Determination of the biaxial strain in the (001) plane that yields a prescribed mean nearest-neighbour distance in MoGe2 (Pnma)

Calculations with PBEsol in GPAW are used to find the biaxial strain in the (001) plane for which MoGe2 (Pnma) attains a mean nearest-neighbour distance of 2.544 Å, to within 0.003 Å. The settings considered here are restricted to -3, -1.5, 0, +1.5 and +3 %.

Starting at 0 %, the calculation gives 2.577 Å.

It is known that stretching a crystal usually moves its atoms apart. With the current value too high, the calculation was therefore repeated at -1.5 %, which yielded 2.562 Å.

From a straight line through the two most recent results, the target is expected at about -3.3 %. The run is made at -3 %, the nearest available setting, and gives 2.545 Å.

With this value, the target of 2.544 Å is met within the tolerance, so the search was ended after three runs.